At what biaxial strain in the (0001) plane does the effective hole mass of SnS2 (CdI2 type) come to 1.5 mₑ, within 0.1 mₑ? I answered this with r2SCAN+rVV10 calculations in VASP. Because the available runs cover just -0.75, 0, +0.75 and +1.5 %, the question can only be answered to the resolution of these settings.

Starting at 0 % gives a value of 1.3 mₑ. As the value is too low and the right direction is not yet known, the next run was at -0.75 %. It gives 1.6 mₑ. Since this is within the tolerance, the search stopped at this point, having taken two runs. If the runs are interpolated, a value of exactly 1.5 mₑ would occur at roughly -0.500 %.